The task is to locate the biaxial strain in the (001) plane for which the effective hole mass of LiMnO2 (Fddd) equals 2.15 mₑ, with a tolerance of 0.01 mₑ. All runs use PBEsol in VASP 6.6.1. Calculations are available only at -2.25, -1.5, -0.75 and 0 %, so the question can be answered only for these settings.

A first calculation is made at 0 % and gives 2.24 mₑ. Because the opening run at the extreme end of the range already produced a value above the target, the search could move in one direction only. At -1.5 % the result was 2.05 mₑ. A linear estimate based on the last two results gives about -0.71 %. At -0.75 %, the nearest available setting, the value is 2.15 mₑ. That value is acceptable, and the search is complete.